Among 12 crystals of space group P-3m1, I searched for the one whose elastic constant C11 is 542.3 GPa, with a tolerance of 10.0 GPa. I calculated the elastic constant C11 for each candidate in turn using r2SCAN in VASP.

From earlier calculations, I already knew the mean nearest-neighbour distance of each candidate. These values are listed here:

```
candidate	mean nearest-neighbour distance (Å)
SrMg2P2	2.70
KTlCl2	3.16
SnPb2S3	2.95
Mg2CdBi2	2.98
CaCd2Sb2	2.96
Mg3Sb2	2.88
Y2O3	2.27
SnPb2Se3	3.05
AlGa2N3	2.07
Ta2NbGe3	2.61
BaMg2Bi2	3.08
Nb4W5	2.75
```

For crystals of space group P-3m1, earlier results suggest that the elastic constant C11 is mostly lower when the mean nearest-neighbour distance is larger. I used this rule to pick candidates.

My first calculation was for BaMg2Bi2, with a result of 68.8 GPa. This was too low, so I chose a crystal with a smaller mean nearest-neighbour distance next: AlGa2N3, whose mean nearest-neighbour distance is 2.07 Å. It gave 549.1 GPa. I took this crystal as the answer, having made two runs.